The goal is a volume per atom of 14.108 Å³, within 0.200 Å³. We test 10 crystals of space group Cmcm one by one, using rigid-ion Morse in LAMMPS. The known mean atomic masses of the candidates are as follows.

| candidate | mean atomic mass (u) |
|---|---|
| Al2SnO5 | 32 |
| Li4SiO4 | 13 |
| BaCaZr2O6 | 46 |
| Al2O3 | 20 |
| SrMgO2 | 36 |
| ZnGe2O5 | 36 |
| CaZrO3 | 36 |
| Li4SnO4 | 23 |
| MgTi2O5 | 25 |
| MgSn2O5 | 43 |

Among crystals of space group Cmcm, those with a higher mean atomic mass mostly have a larger volume per atom, according to earlier results. The search uses this trend.

The first candidate is Li4SnO4. Its volume per atom comes out at 10.541 Å³. Since the value is too low, we try MgSn2O5. Its mean atomic mass of 43 u is higher. The result is 12.987 Å³. Since this is too low, a crystal with a higher mean atomic mass is taken next: BaCaZr2O6, with a mean atomic mass of 46 u, which gives 13.976 Å³. It meets the target within the tolerance. The search ends after three runs.